An ionisation energy of 5.96 eV is wanted, within 0.03 eV. The candidates are 10 films that contain aluminium. Each is calculated in turn, with LDA in CP2K 2026.2. The crystal structures were relaxed beforehand with r2SCAN. This is a different method.

For each candidate, band gap has already been calculated. The results are given in the table.

```
candidate          crystal structure    film  band gap (eV)
Al2O3(100)                      C2/m  22.9 Å          4.365
AlGa3P2N2(010)                    Cm   3.5 Å          2.447
AlGa3PN3(010)                     Cm   5.0 Å          1.294
Al5GaN6(10-10)                  P31m  14.1 Å          3.034
Al4SbAs3(010)                     Cm  10.3 Å          0.744
AlGa4Sb5(100)                   Imm2   4.4 Å          1.021
AlGaAsP(11-20)                  P3m1   9.8 Å          1.378
AlGa2In2P5(11-20)                R3m   6.0 Å          0.552
GaAlN2(11-20)                    R3m   6.3 Å          2.020
AlInO3(11-20)                    R3m   9.7 Å          1.260
```

Earlier results for films that contain aluminium show that those with a larger band gap mostly have a higher ionisation energy. This is used to guide the choice. First, Al2O3(100) is calculated. The result is 7.03 eV. The value is too high. The next candidate, GaAlN2(11-20), has a smaller band gap (2.020 eV). For it, 5.98 eV is obtained. The crystal sought has therefore been found.